Among 11 crystals that contain silicon, I searched for one whose minimum direct gap is 0.625 eV to within 0.080 eV. Each candidate was calculated separately with GFN1-xTB in tblite 0.8.0. All structures used here had first been relaxed with PBE. For every candidate, the mean atomic mass was known beforehand. It is listed below.

| candidate | structure | mean atomic mass (u) |
|---|---|---|
| Si6GeC7 | R3m | 23.2 |
| Si3N4 | P31c | 20.0 |
| Si13Ge | R3m | 31.3 |
| Si9Ge | R3m | 32.5 |
| Si3Ge2 | R3m | 45.9 |
| Si7Ge3 | R3m | 41.4 |
| ZrSi6C7 | R3m | 24.6 |
| Si6Ge | R3m | 34.4 |
| Si7Ge9 | P3m1 | 53.1 |
| Si7GeC8 | P3m1 | 22.8 |
| ZrSi4C5 | R3m | 26.4 |

To choose among the candidates, I rely on earlier results for crystals that contain silicon, which show that those with a higher mean atomic mass mostly have a smaller minimum direct gap.

My first calculation was for Si7Ge3. It gave 1.019 eV.

Since the value exceeds the target, I took Si3Ge2, whose mean atomic mass is higher at 45.9 u. The result was 0.997 eV.

The result is above the target. Next came Si7Ge9, with a higher mean atomic mass of 53.1 u, which gave 0.665 eV.

This is the crystal the search was meant to find, and no further candidates need checking.